**Search among crystals of space group Immm for a given formation energy**

The question is which of 12 crystals of space group Immm has a formation energy of -0.544 eV/atom, within 0.060 eV/atom. The formation energy is calculated with PBE in VASP 6.6.1, one candidate after the other.

The table lists the mean atomic mass of each candidate. These values are already known.

| candidate | mean atomic mass (u) |
|---|---|
| Y2TaNbO8 | 48 |
| Co2PtSi6 | 53 |
| HfAl6Fe6 | 52 |
| HfFeSi2 | 73 |
| Sm2Cr2Al16Pt7 | 82 |
| Zr2NbN3 | 53 |
| Ge2SnTeSe2 | 92 |
| AgAuBi2 | 181 |
| La3Ga9Ni2 | 83 |
| Er9Fe10Ge10 | 96 |
| NdMn6Pb6 | 132 |
| DyAl6Fe6 | 51 |

In earlier results for crystals of space group Immm, the mean atomic mass and the formation energy mostly rise together. A higher mean atomic mass points to a higher formation energy. This guides the search.

The search begins with Zr2NbN3, which gives -1.512 eV/atom. The result is below the target. Next is Er9Fe10Ge10, whose mean atomic mass is higher, at 96 u. It gives -0.546 eV/atom. Done. Er9Fe10Ge10 gives -0.546 eV/atom, which meets the target. Total: two runs.